Which of 10 crystals that contain gallium had an elastic constant C33 of 290.6 GPa, within 8.0 GPa? We calculated one candidate after another with PET-MAD-S 1.6 in UPET.

Earlier calculations had given the mean nearest-neighbour distance for every candidate, as listed below.

```json
[
  {"candidate": "Ga3AlAs4", "structure": "P-4m2", "mean nearest-neighbour distance (Å)": 2.455},
  {"candidate": "GaIn4As5", "structure": "R3m", "mean nearest-neighbour distance (Å)": 2.583},
  {"candidate": "Al3Ga2Sb2As3", "structure": "R3m", "mean nearest-neighbour distance (Å)": 2.509},
  {"candidate": "Ga5Sb4As", "structure": "R3m", "mean nearest-neighbour distance (Å)": 2.593},
  {"candidate": "GaIn4P5", "structure": "R3m", "mean nearest-neighbour distance (Å)": 2.493},
  {"candidate": "GaAlAs2", "structure": "P-4m2", "mean nearest-neighbour distance (Å)": 2.457},
  {"candidate": "Al2Ga4In6As9N3", "structure": "P3m1", "mean nearest-neighbour distance (Å)": 2.357},
  {"candidate": "GaInAg2O4", "structure": "P-3m1", "mean nearest-neighbour distance (Å)": 2.081},
  {"candidate": "AlGaInAs3", "structure": "I4mm", "mean nearest-neighbour distance (Å)": 2.543},
  {"candidate": "Al4Ga4Sb7As", "structure": "R3m", "mean nearest-neighbour distance (Å)": 2.608}
]
```

Earlier results for crystals that contain gallium showed that those with a larger mean nearest-neighbour distance mostly had a lower elastic constant C33, and this guided the choice.

First, Al4Ga4Sb7As was calculated and gave 102.5 GPa.

This was too low, so the next candidate had a smaller mean nearest-neighbour distance: GaInAg2O4, at 2.081 Å. It gave 356.4 GPa.

Too high: the next choice was Al2Ga4In6As9N3, whose mean nearest-neighbour distance was larger at 2.357 Å. The result was 149.2 GPa.

The search ended without a match. Going by the results so far and the rule that guided the search, the wanted crystal should have had a mean nearest-neighbour distance between 2.081 Å and 2.357 Å, but none of the untried candidates fell in that range. The closest result was that of GaInAg2O4, at 356.4 GPa.